**Selection by work function among films with (0001) faces**

The 12 films with (0001) faces are searched for a work function of 4.02 eV, within 0.05 eV, by calculating one candidate at a time with PBEsol in Quantum ESPRESSO.

Earlier calculations give the following values of mean nearest-neighbour distance for the candidates:

```
candidate        crystal structure                     film  mean nearest-neighbour distance (Å)
Zr3Ti2(0001)                     –  13 Å, Ti at the surface                                2.941
TaGe2(0001)                 P6_222                   13.5 Å                                2.608
WSi2(0001)                  P6_222                   11.0 Å                                2.496
Fe3Ni2(0001)                  R-3m                    8.1 Å                                2.320
Ba5Pb9Sb6(0001)                  –  14 Å, Sb at the surface                                3.299
Nb3Te4(0001)                P6_3/m                    9.0 Å                                2.723
AlAg2(0001)                      –   7 Å, Ag at the surface                                2.800
La2Al3In3(0001)                  –   9 Å, In at the surface                                2.947
La2Al3Au3(0001)                  –   9 Å, Au at the surface                                2.804
Tc(0001)                       hcp                   13.2 Å                                2.586
PtIr3(0001)               P6_3/mmc                    4.5 Å                                2.649
Zr3Al(0001)               P6_3/mmc                    5.0 Å                                2.896
```

For films with (0001) faces, earlier results link a larger mean nearest-neighbour distance mostly to a smaller work function. The search uses this to choose candidates.

TaGe2(0001) comes first and gives 4.42 eV.

To bring the value down, AlAg2(0001) with a larger mean nearest-neighbour distance (2.800 Å) is calculated next: 4.77 eV.

Contrary to the rule of thumb, the value for AlAg2(0001) departs from the target. Other factors than mean nearest-neighbour distance matter, and the search goes on. Since the value is too high, the search moves to a larger mean nearest-neighbour distance: La2Al3In3(0001) (2.947 Å), giving 3.70 eV.

The last two results, joined by a straight line, reach the target at a mean nearest-neighbour distance of about 2.903 Å. Of the remaining crystals, Zr3Al(0001) with 2.896 Å is closest. It gives 4.05 eV.

With the result inside the tolerance of the target, this crystal is the one sought. The search took four runs.